Which of 16 crystals that contain cadmium reaches a volume per atom of 32.5 Å³, within 0.9 Å³, is settled by calculation. With PBE in VASP, the candidates are treated one at a time.

What we know in advance is the mean atomic mass of each candidate, shown in the table below.

<table>
<tr><th>candidate</th><th>structure</th><th>mean atomic mass (u)</th></tr>
<tr><td>Cd2Te</td><td>P4/mmm</td><td>117.5</td></tr>
<tr><td>CdS</td><td>P6_3/mmc</td><td>72.2</td></tr>
<tr><td>CdC3</td><td>P4/mmm</td><td>37.1</td></tr>
<tr><td>Cd2HgS3</td><td>P3m1</td><td>86.9</td></tr>
<tr><td>Cd3Mo</td><td>P6_3/mmc</td><td>108.3</td></tr>
<tr><td>Zn2CdSe3</td><td>P6_3mc</td><td>80.0</td></tr>
<tr><td>Zn2CdTe3</td><td>P6_3mc</td><td>104.3</td></tr>
<tr><td>Be2CdO3</td><td>P4/mmm</td><td>29.7</td></tr>
<tr><td>ZnCd2S3</td><td>I-4m2</td><td>64.4</td></tr>
<tr><td>MgCd2TeSe2</td><td>P4/mmm</td><td>89.1</td></tr>
<tr><td>MgCd3Se2</td><td>P-3m1</td><td>86.6</td></tr>
<tr><td>CdBiO4</td><td>F-43m</td><td>64.2</td></tr>
<tr><td>Zn5Cd2Te</td><td>P3</td><td>84.9</td></tr>
<tr><td>BeCdO2</td><td>P6_3/mmc</td><td>38.4</td></tr>
<tr><td>CdS2</td><td>C2/c</td><td>58.8</td></tr>
<tr><td>Ba2CdB2</td><td>Cmmm</td><td>81.7</td></tr>
</table>

Earlier results for crystals that contain cadmium show that those with a higher mean atomic mass mostly have a larger volume per atom. This guides the choice of the next candidate.

Starting with Zn2CdSe3, we find a volume per atom of 25.7 Å³. To bring the value up, we move to a higher mean atomic mass and take Zn2CdTe3, at 104.3 u. The calculation gives 31.8 Å³. Since the result is within the tolerance, the search has found its crystal.